At which biaxial strain in the (001) plane does the volume per atom of ZrN (rock salt) reach 11.805 Å³, within 0.020 Å³? We answer this with PBEsol calculations in VASP 6.6.1. We can run calculations at -2.25, -1.5, -0.75 and 0 %, and at no other settings.

Our first run is at -2.25 % and gives 11.383 Å³. So far the value is too low. Since stretching a crystal usually gives it more volume, the next run moves to the side that this points to, with -1.5 %, and gives 11.525 Å³. A linear estimate from the last two results puts the target near -0.02 %. We therefore run at 0 %, the closest available setting, and obtain 11.809 Å³. Since this lies within the tolerance, no further runs are needed.